## The band gap of crystals that contain oxygen and the choice of a candidate

One at a time, candidates from 9 crystals that contain oxygen are calculated with optB88-vdW in SIESTA until one shows a band gap of 0.366 eV, within 0.090 eV.

From earlier calculations, the formation energies of the candidates are as follows.

```
candidate    structure  formation energy (eV/atom)
BaSrZn2S2O2       Amm2                       -2.11
Y2TiPbO6           R32                       -3.03
ReTcO6          P4/mmm                       -1.78
HfTi3O8          I-42m                       -3.48
TaSbN2O           Fmmm                       -1.09
Na2WO4          spinel                       -2.47
PbO             P4/nmm                       -1.26
Rb2TaNbO6       P4/mmm                       -2.99
BaNaZrNbO6       F-43m                       -3.25
```

Earlier results for crystals that contain oxygen show that those with a higher formation energy mostly have a smaller band gap. This relation guides the choice among the candidates.

For BaSrZn2S2O2, the first candidate, the calculated band gap is 2.299 eV. Since the value is too high, TaSbN2O is chosen next for its higher formation energy of -1.09 eV/atom. It yields 0.306 eV. The value matches 0.366 eV within the tolerance, so this is the crystal sought.